### Which of the crystals of the NiAs type has the wanted Fermi velocity

r2SCAN calculations in VASP 6.6.1 are used to find, among 12 crystals of the NiAs type, one with a Fermi velocity of 8.165 ×10⁵ m/s. A result within 0.200 ×10⁵ m/s counts as a match. Candidates are calculated one by one. All calculations start from structures that had been relaxed with PBEsol.

The mean atomic mass is available for all candidates before the search. The list follows.

| candidate | mean atomic mass (u) |
|---|---|
| MnAs | 65 |
| FeTe | 92 |
| PdS | 69 |
| VP | 41 |
| MnN | 34 |
| CuPt | 129 |
| NiGe | 66 |
| CoCu | 61 |
| AuSn | 158 |
| AgSb | 115 |
| ZrSi | 60 |
| MnP | 43 |

For crystals of the NiAs type, the mean atomic mass and the Fermi velocity mostly rise together. Earlier results show this. The choice of the next candidate follows it.

The search starts with VP. The result is 2.447 ×10⁵ m/s. This is too low. A crystal with a higher mean atomic mass is next: CuPt, with 129 u. It gives 8.138 ×10⁵ m/s. That is close enough to 8.165 ×10⁵ m/s. This crystal is the one looked for.